Question: at which biaxial strain in the (001) plane does the density of GaAlP2 (P-4m2) reach 3.228 g/cm³, within 0.006 g/cm³? We answer this with PBEsol calculations in VASP 6.6.1. Runs are only possible at -2, -1, 0, +1 and +2 %.

The search begins at −1 %, with a result of 3.281 g/cm³. So far the result is too high. From physics, stretching a crystal usually lowers its density. The next setting is chosen on the side this points to. 0 % gives 3.246 g/cm³.

The last step went the right way but not far enough. The next run is further on, at +2 %. It gives 3.183 g/cm³. The last two runs suggest, by a straight line, a setting of about +0.6 %. The closest we can use is +1 %. It gives 3.214 g/cm³. The target of 3.228 g/cm³ lies between the results for 0 % and +1 %. These two settings are neighbours. Neither result falls within the tolerance. The nearest is +1 %, at 3.214 g/cm³. A linear estimate puts the matching setting at about +0.6 %.

The table below lists every run described above, in the order it was made.

| strain (%) | density (g/cm³) |
|---|---|
| −1 | 3.281 |
| 0 | 3.246 |
| 2 | 3.183 |
| 1 | 3.214 |